Finding the strain along [001] under uniaxial stress that gives KSbF6 (Fm-3m) a chosen volume per atom

We want the strain along [001] under uniaxial stress at which KSbF6 (Fm-3m) has a volume per atom of 23.23 Å³, within 0.02 Å³. To find it, runs are made with r2SCAN in VASP. A run may be requested at 0, +0.5, +1 and +1.5 %, but not at any other setting.

At +0.5 %, the starting point, the result is 23.02 Å³.

The value so far is too low. Since stretching a crystal usually gives it more volume, the next setting to try is +1.5 %, which gives 23.22 Å³.

That is close enough to the target to count, and the search ends here.